We used VASP with N12 to work out which biaxial strain in the (11-20) plane gave ZnS (P6_3mc) a minimum direct gap of 2.458 eV, allowing 0.020 eV either way. All the crystal structures had been relaxed beforehand with HSE06, and those were the structures the calculations used. Only the settings -2.4, -1.2, 0, +1.2 and +2.4 % are admissible for the calculations.

To begin with we ran at -1.2 %, and the result was 2.486 eV. Since the result was too high and one run said nothing about the direction, the next run went at -2.4 %. It came out at 2.503 eV. We drew a straight line through the last two points, which hit the target near +0.8 %. We ran at +1.2 %, the closest setting we had, and got 2.304 eV. The target lay between the results at -1.2 % and +1.2 %, so the next run was at 0 %, between the two. It gave 2.445 eV. The run at 0 % gave 2.445 eV, which met the target of 2.458 eV. In all we had made four runs. For exactly 2.458 eV, interpolating between the runs gave a setting of about -0.38 %.